### Finding the pressure that gives Si5Ge4C3 (P3m1) a target density

This search looks for the pressure at which Si5Ge4C3 (P3m1) reaches a density of 4.042 g/cm³, within 0.010 g/cm³. I ran the calculations with r2SCAN+D3(BJ) in GPAW. My runs are restricted to a fixed set of settings, namely 0, 2, 4 and 6 GPa.

Starting point: 0 GPa, result 3.828 g/cm³. The value so far is too low. Since pressure raises the density, I moved to 4 GPa, which gave 3.975 g/cm³. From a straight line through the last two runs I expected the target near 5.8 GPa. The run at 6 GPa, the nearest setting, gave 4.042 g/cm³. The result lies within the tolerance of the target, so no further runs are needed.